Which of 8 crystals that contain yttrium reaches an effective electron mass of 0.210 mₑ, within 0.020 mₑ? We answer this with WC in GPAW 26.7.0, calculating one candidate at a time. We take the crystal structures from relaxations carried out with PBEsol. From earlier calculations, the band gap of every candidate is known:

| candidate | band gap (eV) |
|---|---|
| YGaN2 (P-4m2) | 0.36 |
| KYHf2S6 (Amm2) | 0.61 |
| Y2ScAlO6 (R-3) | 4.38 |
| YAlO3 (R32) | 4.16 |
| Y2ZrO5 (C2/c) | 4.26 |
| LuYO3 (R32) | 4.21 |
| YInO3 (R32) | 2.61 |
| NaYSO (Pmm2) | 1.93 |

This trend holds for crystals that contain yttrium in earlier results: as the band gap gets larger, the effective electron mass mostly gets larger. It guides which candidate comes next. We start with YInO3, whose effective electron mass comes out as 0.324 mₑ. Too high, so we choose NaYSO, whose band gap is smaller at 1.93 eV. Its result is 0.497 mₑ. The rule of thumb fails for NaYSO, whose result moves away from the target. Other factors besides the band gap matter. To bring the value down, the next candidate is KYHf2S6, with a smaller band gap of 0.61 eV. It gives 0.479 mₑ. That is too high, so the next candidate has a smaller band gap: YGaN2, at 0.36 eV. It gives 0.217 mₑ. This crystal reaches the target of 0.210 mₑ within the tolerance, and the search stops.